For ZrO2 (P4_2/nmc), the thickness of a film with (100) faces giving an electron affinity of 2.367 eV within 0.020 eV is located with PBEsol calculations in Quantum ESPRESSO. The accessible settings are limited to 3.6, 7.2, 10.8 and 14.3 Å.

At 7.2 Å, the first run yields 2.457 eV. This exceeds the target, and a single point does not show which way to move. A run at 14.3 Å gives 2.316 eV. With the target between the values at 7.2 Å and 14.3 Å, the next run is at the intermediate setting 10.8 Å. It gives 2.360 eV. The target of 2.367 eV is thus met within tolerance, after three runs.